This search finds the biaxial strain in the (0001) plane that gives LiScS2 (R-3m) a volume per atom of 17.276 Å³, within 0.040 Å³. Each run is a PBE calculation in CP2K. Only the settings -3, -2, -1 and 0 % can be computed.

A first calculation at −1 % returns 17.797 Å³. It is known that stretching a crystal usually gives it more volume. The value so far is too high, so the search continues with −3 %, which yields 17.269 Å³.

The value falls within the tolerance, and no further runs are needed. Interpolating between the runs places exactly 17.276 Å³ at about −2.97 %.